# Finding the biaxial strain in the (001) plane that gives YHfRu2 (P4/mmm) a chosen mean nearest-neighbour distance

At what biaxial strain in the (001) plane does the mean nearest-neighbour distance of YHfRu2 (P4/mmm) come to 2.7995 Å, within 0.0020 Å? Calculations with PBE in GPAW 26.7.0 answer this. The available settings are limited to -3.6, -2.4, -1.2 and 0 %.

Starting at 0 %, the result is 2.8411 Å. Our current value is too high, and stretching a crystal usually moves its atoms apart. The search therefore moves to −2.4 %, which gives 2.8110 Å. From a straight line through the previous two runs, the estimate is about −3.3 %. The next run is at −3.6 %, as near to it as we can get, giving 2.7981 Å. The result is close enough to the target, so we are done after three runs.